Calculations with r2SCAN in GPAW are used to find the biaxial strain in the (0001) plane that gives AlBiO3 (R3m) a density of 8.70 g/cm³, with a tolerance of 0.04 g/cm³. Runs are available at -2.4, -1.2, 0, +1.2 and +2.4 % and at no intermediate or further settings.

The first calculation is done at 0 % and gives 8.33 g/cm³.

So far the result is too low. From physics, stretching a crystal usually lowers its density. Accordingly, −2.4 % was run next, and it gave 8.69 g/cm³.

The result is within the tolerance, which ends the search. In total, two runs were needed.